# Matching a target Debye temperature within a set of crystals that contain cobalt

The question here is which of 14 crystals that contain cobalt has a Debye temperature of 390 K, within 5 K, where the Debye temperature is calculated with EAM in LAMMPS one candidate at a time. For each candidate, the mean nearest-neighbour distance is known from earlier work, and the table below summarises it.

| candidate | mean nearest-neighbour distance (Å) |
|---|---|
| CoNi2Pt (P2/m) | 2.54 |
| Co3AgW2 (R-3m) | 2.58 |
| CoAg (P4/nmm) | 2.59 |
| Fe2CoPt (Cmmm) | 2.56 |
| CoCu (P4/mmm) | 2.52 |
| Fe2CoNi2 (Imm2) | 2.50 |
| CoPt (R-3m) | 2.62 |
| Fe3CoNi5Pt3 (Pmm2) | 2.54 |
| FeCoNiPt (Pmmm) | 2.54 |
| Co2NiCu (Imm2) | 2.50 |
| CoAu4 (I4/m) | 2.79 |
| Fe6Co (C2/m) | 2.47 |
| CoNiPt (Imm2) | 2.53 |
| FeCoNiPd (P2/m) | 2.58 |

The choice is guided by a pattern seen in earlier results for crystals that contain cobalt: a larger mean nearest-neighbour distance mostly comes with a lower Debye temperature. The first candidate is Co2NiCu, and its Debye temperature comes out as 410 K. The target lies below this value. The next crystal should have a larger mean nearest-neighbour distance, and CoCu, at 2.52 Å, is chosen. Its result is 390 K. This crystal therefore fulfils the search, which ends after two runs.